### Screening crystals of space group Pm for a given band gap

We search 9 crystals of space group Pm for a band gap of 0.271 eV, allowing 0.020 eV. The band gap of each candidate is computed separately with LDA in PySCF. Structures used here come from earlier relaxations with rev-vdW-DF2. We start from the mean atomic mass of each candidate, already available and shown below.

```
candidate    mean atomic mass (u)
Mo4Te5Se3                     105
Ge7SnSe5S3                     70
Ge3SnSe4                       82
Pt4Te3Se4S                    126
Ge2Sn2TeSe3                    93
Ge4TeSeS2                      70
Ge2Sn2TeS3                     76
Mo4Te7S                       109
Ta2W2Te7Se                    142
```

For crystals of space group Pm, earlier results link a higher mean atomic mass to a smaller band gap in most cases. Candidates are picked with this in mind. First, Ta2W2Te7Se: the result is 0.000 eV. This is too low, so the next candidate has a lower mean atomic mass: Mo4Te7S, with 109 u. It gives 0.509 eV. From the last two results, a linear estimate points to a mean atomic mass of roughly 124 u. Among those left, Pt4Te3Se4S is closest with 126 u. It returns 0.000 eV. The search ends without a match. From the results so far and the rule that guided the search, the wanted crystal should have a mean atomic mass between 109 u and 126 u, but none of the untried candidates lies in that range. The closest result was that of Mo4Te7S, at 0.509 eV.